At which shear strain between [100] and [001] does Cr2In (I4/mmm) reach a mean nearest-neighbour distance of 2.4734 Å, within 0.0030 Å? We determine this by PBEsol calculations with VASP 6.6.1. Keep in mind that calculations are possible at 0, +1.8, +3.6 and +5.4 % and at no other settings.

Run 1 is made at 0 %. Result: 2.5131 Å. Because the opening run was made at an extreme setting and already gave a value that is too high, the search can only move in one direction. We continue with +3.6 %, which yields 2.4752 Å. With this, the target of 2.4734 Å is met within the tolerance, and the search stops.